We want the strain along [100] under uniaxial stress at which ZrSi2N4 (Pm) has a uniaxial stress of 2.515 GPa, to within 0.200 GPa, and we find it with PBE calculations in the unnamed plane-wave code. Only -2, -1, +1 and +2 % are available as settings for the runs.

A first calculation at −1 % yields −1.225 GPa. Physics gives a clear hint here, since more stretching needs more tensile stress. As the value so far is too low, the next step is +2 %, which yields 2.574 GPa. With this result inside the tolerance, the search is complete after two runs. Between the runs, an interpolation puts the exact value of 2.515 GPa at about +1.95 %.